Which of 10 crystals of space group I-4m2 has a minimum optical phonon frequency of 89.9 cm⁻¹, to within 3.0 cm⁻¹? To answer this, the minimum optical phonon frequency is calculated for individual candidates in turn, using r2SCAN in the unnamed plane-wave code.

The table below lists the volume per atom of each candidate, as known from earlier calculations.

| candidate | volume per atom (Å³) |
|---|---|
| VWC | 11.787 |
| Mg2Zn2CdS5 | 21.896 |
| MgZn4Te5 | 29.572 |
| GaSn | 23.078 |
| GaIn2As3 | 26.510 |
| TiSnO4 | 12.614 |
| CaCoNiSn2 | 20.422 |
| Hf2SiGeO8 | 11.198 |
| BeCd2Se2S | 23.444 |
| Ge4C | 17.938 |

Among crystals of space group I-4m2, a larger volume per atom has in earlier results mostly gone with a lower minimum optical phonon frequency. The choice of candidates is guided accordingly.

The initial candidate is Hf2SiGeO8, which gives 128.5 cm⁻¹.

The result lies above the target, so Ge4C is taken next because of its larger volume per atom of 17.938 Å³. It gives 66.5 cm⁻¹.

Since the result falls short of the target, the next candidate should have a smaller volume per atom. This is TiSnO4 (12.614 Å³), which gives 101.1 cm⁻¹.

Outcome: the target of 89.9 cm⁻¹ was not reached. Taken together with the guiding rule, the results so far place the wanted volume per atom between 12.614 Å³ and 17.938 Å³. No candidate not yet tried has a value in that interval, and the search has accordingly been stopped. The closest value obtained was 101.1 cm⁻¹, for TiSnO4.